### Searching crystals of space group P-3m1 for a target volume per atom

The runs below search 11 crystals of space group P-3m1 for one with a volume per atom of 12.66 Å³, within 0.60 Å³. Candidates are taken in turn, and each is calculated with PET-MAD-S 1.6 in UPET 0.3.1. The known mean atomic masses of the candidates are given in the table that follows.

```
candidate,mean atomic mass (u)
Cs2NbF6,52.5
ScAl2InO6,31.0
AlGaRh2,75.6
ZrMoCN,53.3
CuAuGe2,101.4
NbGaC2,46.7
SrZn2Sb2,92.4
Ti3C2,33.5
KAgF2,46.2
CsTlI2,147.8
Be2PbP2,57.4
```

In earlier results for crystals of space group P-3m1, a larger volume per atom mostly appears together with a higher mean atomic mass, and the search used this relation to decide which candidates to calculate. The search starts with CsTlI2, whose volume per atom comes out at 50.25 Å³. The result is too high. A crystal with a lower mean atomic mass is chosen next, namely Ti3C2, with 33.5 u, and the calculation gives 12.18 Å³. This crystal is therefore the one the search was looking for, found after two runs.